At which strain along [001] under uniaxial stress does the uniaxial stress of ZrTi2Pb3O9 (Pm) come to -1.360 GPa, within 0.300 GPa? This question is answered here with PBEsol calculations in Quantum ESPRESSO 7.5. Only the settings -1.6, -0.8, +0.8 and +1.6 % were available for the runs.

I started with a run at -1.6 %, which gives -3.002 GPa. Physics gives a clear hint here: more stretching needs more tensile stress. With the value too low, the next setting to try was +0.8 %, and it produced 1.147 GPa. The last two runs give a straight line that meets the target at roughly -0.65 %, and the run at the closest available setting, -0.8 %, gives -1.335 GPa. This value is sufficiently close to the target, and so no further runs were needed.